## Finding the share of Pt replaced by Ir that gives PdPtGe (Pm) the wanted formation energy

At which share of Pt replaced by Ir does the formation energy of PdPtGe (Pm) reach -0.50 eV/atom, within 0.01 eV/atom? I ran PBEsol calculations in VASP to find out. The runs are limited to the following settings: 0, 33.3, 66.7 and 100 %.

Starting point 100 %, result -0.25 eV/atom. First run: an extreme setting, and the value is too high. There is nothing further out in that direction, so the search moves the other way. 33.3 % gives -0.40 eV/atom. The value is closer but not there yet, so 0 % is next. It gives -0.50 eV/atom. That is within the tolerance, so the search stops here.